## Screening crystals that contain bismuth for a set minimum direct gap

The task: find, among 12 crystals that contain bismuth, a crystal whose minimum direct gap comes within 0.10 eV of 0.78 eV. FLEUR MaX-R8.1 computes one candidate after the other with PBEsol.

The search can draw on the mean atomic mass, known for all candidates and listed below.

```
candidate  structure  mean atomic mass (u)
B3BiAs2         P3m1                  65.2
AuBiO2          P3m1                 109.5
CaMg2Bi2       P-3m1                 101.3
NaBiF6         Fm-3m                  43.2
Bi2Se3         P-3m1                 131.0
KCaBi         P4/nmm                  96.1
RbBiTe2     P6_3/mmc                 137.4
Li2YBiS4        C2/m                  55.0
ScBiO3           R3m                  60.4
AgBiO2          R-3m                  87.2
PbBiClO2        Cmcm                  96.7
BiSbO4          Cmmm                  65.8
```

Earlier data on crystals that contain bismuth suggest that the mean atomic mass and the minimum direct gap move apart: a higher mean atomic mass mostly comes with a smaller minimum direct gap. The choice of candidates follows this.

First up is PbBiClO2, yielding 1.98 eV. Too high. We turn to Bi2Se3, whose mean atomic mass is higher at 131.0 u, and obtain 0.36 eV. Too low. We turn to AuBiO2, whose mean atomic mass is lower at 109.5 u, and obtain 0.77 eV. This is the crystal the search is after, found after three runs.